Among 13 crystals that contain tungsten, I searched for one with a formation energy of −0.82 eV/atom, within 0.03 eV/atom. The calculations used PBE in VASP 6.6.1, one candidate per run. The candidates and their known mean atomic mass:

```
candidate    structure  mean atomic mass (u)
Ta2W3             Fmmm                   183
NbWSi            P-62m                   102
NbW2Mo3           Amm2                   125
TiTa2WC2N2        P3m1                    81
Sr2PtWO6          I4/m                    65
NbWMo            P-3m1                   124
TiWSi2          Pmc2_1                    72
Zr3WMo2N6         P3m1                    61
ZrNbWN3           I4mm                    68
WMoSi3Ge          Amm2                    73
CrWMoC2            R3m                    71
Nb3W4Mo           Cmm2                   139
Co16W6SiGe6      Fm-3m                    87
```

Earlier results for crystals that contain tungsten show that those with a higher mean atomic mass mostly have a higher formation energy. I used that to choose among the candidates. Sr2PtWO6 came first. Its formation energy is −2.14 eV/atom. That is too low. So the next candidate has a higher mean atomic mass: Nb3W4Mo, at 139 u. It gives −0.02 eV/atom. The linear estimate from the last two results points to a mean atomic mass near 111 u. The closest remaining candidate is NbWSi, with 102 u. Its result is −0.44 eV/atom. From the last two runs, a linear estimate gives a mean atomic mass of roughly 69 u. ZrNbWN3 has 68 u, the nearest of those left. The result is −0.83 eV/atom. ZrNbWN3 meets the target with −0.83 eV/atom. That took four runs.